We are looking for a crystal among 9 elemental crystals whose phonon-limited resistivity at 300 K is 4.2 μΩ cm, to within 1.0 μΩ cm. Each candidate is calculated with PBEsol in ABINIT, one after the other.

Below are the values of Drude plasma energy for all candidates, as obtained in earlier calculations.

```
candidate  structure  Drude plasma energy (eV)
Re               hcp                      7.75
Hf               hcp                      4.25
Na               bcc                      6.02
Pt               fcc                      8.90
Sc               hcp                      3.94
Al               hcp                     12.78
Ti               fcc                      6.02
Zr               hcp                      4.14
Rh               fcc                     10.21
```

We let earlier results guide the search. For elemental crystals, those with a higher Drude plasma energy have mostly shown a lower phonon-limited resistivity at 300 K. The search begins with Sc, with a phonon-limited resistivity at 300 K of 40.0 μΩ cm. The result is above the target, which points to a crystal with a higher Drude plasma energy. Next is Rh (10.21 eV), giving 4.0 μΩ cm. With this value inside the tolerance, the search is complete and this crystal is the answer.